### Choice of biaxial strain in its plane for a target minimum direct gap of LuYCl6 (single layer)

We search for the biaxial strain in its plane that brings the minimum direct gap of LuYCl6 (single layer) to 5.094 eV, within 0.006 eV, using LDA calculations in FLEUR. Structural relaxation preceded these calculations and was done with PBEsol. Only the settings 0, +0.75, +1.5 and +3 % are accessible to the calculations.

A first run at 0 % gives 4.994 eV. With the value of the first run too low at the extreme setting, the search can proceed in one direction only. It continues with +1.5 %, giving 5.096 eV. This satisfies the target within tolerance, and the search ends.